# The surface energy of films with (111) faces: locating a crystal with a wanted value

Among 13 films with (111) faces, the one with a surface energy of 0.681 J/m² is to be found, to within 0.070 J/m². The candidates are calculated one at a time in GPAW with PBE.

Before the search is started, the known values of mean nearest-neighbour distance for the candidates are listed, taken from earlier calculations.

```
candidate   crystal structure    film  mean nearest-neighbour distance (Å)
Be2B(111)        antifluorite  15.8 Å                                1.955
LiCd(111)               Fd-3m  11.6 Å                                2.833
In2Pt(111)       antifluorite  14.9 Å                                2.790
Fe(111)                   bcc   6.5 Å                                2.402
Cu3Au(111)         Cu3Au type   8.8 Å                                2.628
ScPt3(111)         Cu3Au type   4.6 Å                                2.765
MnNi3(111)         Cu3Au type   8.2 Å                                2.486
Fe3Si(111)         Cu3Au type   6.2 Å                                2.505
AgSn2(111)           fluorite   7.9 Å                                2.888
Al3Ni(111)         Cu3Au type   6.7 Å                                2.637
ZnPt3(111)         Cu3Au type   4.5 Å                                2.727
Rh(111)                   fcc   8.7 Å                                2.687
SrF2(111)            fluorite   6.8 Å                                2.504
```

Earlier results for films with (111) faces show that those with a larger mean nearest-neighbour distance mostly have a lower surface energy. This is used to guide the choice of the next candidate.

The first candidate is Cu3Au(111), for which a surface energy of 1.056 J/m² is obtained.

The result lies above the target. For this reason ScPt3(111) is taken next, as its mean nearest-neighbour distance is larger (2.765 Å). A value of 1.660 J/m² is obtained.

The rule of thumb does not hold for ScPt3(111): its result has moved away from the target. Other factors besides mean nearest-neighbour distance must play a part, and the search is continued. A larger mean nearest-neighbour distance should bring the value down, so AgSn2(111) is chosen, with 2.888 Å. Its result is 0.369 J/m².

A straight line through the last two results puts the target at a mean nearest-neighbour distance of about 2.858 Å. Of the remaining candidates, LiCd(111) comes nearest, with 2.833 Å, and gives 0.600 J/m².

This result is too low, so a crystal with a smaller mean nearest-neighbour distance is chosen next: In2Pt(111), whose mean nearest-neighbour distance is 2.790 Å. It gives 0.721 J/m².

The target, 0.681 J/m², is met within the tolerance, so the search ends with this crystal after five runs.